The target is a band gap of 3.1 eV ± 0.1 eV. Among 9 crystals that contain germanium, candidates are calculated one by one using PW91 (SIESTA). All structures had been relaxed with PBE prior to these calculations.

For guidance, the already known mean atomic mass of the candidates is tabulated below.

| candidate | structure | mean atomic mass (u) |
|---|---|---|
| SiGe3 | P-3m1 | 61.49 |
| GeSnO4 | Cmmm | 42.56 |
| Zn4SiGeSn2N8 | P1 | 44.48 |
| Ge3N4 | P6_3/m | 39.13 |
| Co3NiSi3Ge | R3 | 49.05 |
| V5Ge3 | I4/mcm | 59.08 |
| SiGeO4 | F-43m | 27.45 |
| SrGeSe3 | R32 | 79.43 |
| Ge2N2O | Cmc2_1 | 37.85 |

Previous results for crystals that contain germanium establish a tendency for the band gap to be smaller where the mean atomic mass is higher. The search makes use of this.

The first calculation, for GeSnO4, yields 0.4 eV. The result is too low. Next is a crystal with a lower mean atomic mass: SiGeO4, with 27.45 u. It gives 4.0 eV. The next candidate, Ge2N2O, has a higher mean atomic mass of 37.85 u, chosen because the last result was too high. Its result is 2.4 eV. The search ends without a match. Based on the results so far and the rule guiding the search, the sought crystal should have a mean atomic mass between 27.45 u and 37.85 u, but none of the untried candidates falls in this range. The closest result is that of Ge2N2O, with 2.4 eV.